Suppose a minimum direct gap of 2.70 eV is required, within 0.10 eV. Which of 17 crystals of three elements provides it? We calculate candidates one at a time, using SIESTA with LDA. Before these calculations, all structures were relaxed with a different method, rev-vdW-DF2.

Already available for each candidate is its mean atomic mass, as listed here.

```
candidate  structure  mean atomic mass (u)
InB7N8          Amm2                    19
Ge2Bi2Te5        R3m                   133
AlB5N6            Cm                    14
ZnSnO2          R-3m                    54
Sb4Te3S3          Cm                    97
InB7N8          Cmm2                    19
GeSiO3           R-3                    30
CdSnO2        P4/nmm                    66
MgSnO2        P2_1/m                    44
Al3B5N8         Pmm2                    15
W2SeS3          P3m1                    90
WTeSe           Imm2                   130
Ge4Se3S           Pm                    70
Ge2As2Te5      P-3m1                   104
CdSnO2        P2_1/m                    66
GePbO2            Cm                    78
Ge2SeS        Pmc2_1                    64
```

Here we rely on earlier results for crystals of three elements, in which a higher mean atomic mass mostly goes together with a smaller minimum direct gap.

Starting with CdSnO2 (P4/nmm), the calculation gives a minimum direct gap of 1.29 eV. To bring the value up, the next candidate has a lower mean atomic mass: AlB5N6 (14 u). It returns 2.75 eV. The search ends with AlB5N6 at 2.75 eV, after two runs.